Problem: find the strain along [010] under uniaxial stress for which the minimum direct gap of Sb2Se3 (Pnma) is 0.62 eV, within 0.01 eV. Method: calculations with LDA, carried out in CP2K. The geometry of each crystal was taken from a previous relaxation with PBE+D3(BJ). The available settings are 0, +1, +2 and +3 %, and no other values can be run.

Starting at 0 %, we obtain 0.75 eV. Next comes +2 %, which gives 0.68 eV. It is chosen because the first run, made at the extreme setting, gave a value that was too high, so only settings on the opposite side are left to try. A straight line through the last two runs reaches the target at about +3.7 %. The nearest available setting is +3 %, which gives 0.62 eV. This meets the target of 0.62 eV within the tolerance, and the search ends.